Calculations with SCC-DFTB in DFTB+ are made one candidate at a time to find which of 10 elemental crystals has a bulk modulus of 460.88 GPa, within 20.00 GPa.

The mean nearest-neighbour distance of each candidate is known from earlier calculations and is listed below.

| candidate | structure | mean nearest-neighbour distance (Å) |
|---|---|---|
| C | R-3 | 1.501 |
| Si | P6_3/mmc | 2.364 |
| Si | Ia-3 | 2.339 |
| C | P6_3/mmc | 1.539 |
| Si | Cmcm | 2.351 |
| C | Ia-3 | 1.471 |
| Si | diamond | 2.364 |
| Si | C2/m | 2.353 |
| C | P4_32_12 | 1.570 |
| Si | R-3 | 2.373 |

In earlier results for elemental crystals, the bulk modulus is mostly lower when the mean nearest-neighbour distance is larger. This relation is used to select the next candidate.

Candidate 1 is Si (Cmcm), and the result is 85.11 GPa.

This is below the target, so the next candidate has a smaller mean nearest-neighbour distance: C (P4_32_12), with a mean nearest-neighbour distance of 1.570 Å. It gives 464.53 GPa.

This matches the target within the tolerance, so this crystal is the one sought.